Calculations with rev-vdW-DF2 in VASP were used to establish the biaxial strain in the (001) plane at which RuO4 (C2/c) attained an in-plane stress of 0.216 GPa, with a tolerance of 0.060 GPa. The grid of settings comprised -2, -1, +1 and +2 % only.

A first calculation was made at -2 % and gave -0.665 GPa. Because more stretching needs more tensile stress, and the result up to that point was too low, -1 % was chosen next. It gave -0.317 GPa. The straight line through the previous two runs crossed the target at about +0.5 %. At +1 %, the setting nearest to this, the value was 0.243 GPa. The value was within the tolerance, and the search was complete after three runs.

For reference, the runs were collected in the table below, arranged in the sequence in which they were made.

| strain (%) | in-plane stress (GPa) |
|---|---|
| -2 | -0.665 |
| -1 | -0.317 |
| 1 | 0.243 |